The in-plane stress of NiO (rock salt) as a function of biaxial strain in the (001) plane

At which biaxial strain in the (001) plane does the in-plane stress of NiO (rock salt) come to -7.438 GPa, within 1.000 GPa? We answer this with MACE-MPA-0 calculations in MACE 0.3.16. Calculations are available only at -2.4, -1.2, +1.2 and +2.4 %.

A first run at +1.2 % returns 4.483 GPa. The value so far is too high. Since more stretching needs more tensile stress, the next run used -1.2 %, which gave -4.860 GPa. A straight line through the last two runs reaches the target at about -1.9 %. The nearest available setting, -2.4 %, gives -10.268 GPa. Although -7.438 GPa falls between the results for the adjacent settings -2.4 % and -1.2 %, neither lies within the tolerance. The closest result is -4.860 GPa, from -1.2 %. A linear estimate between the two places the target at about -1.8 %.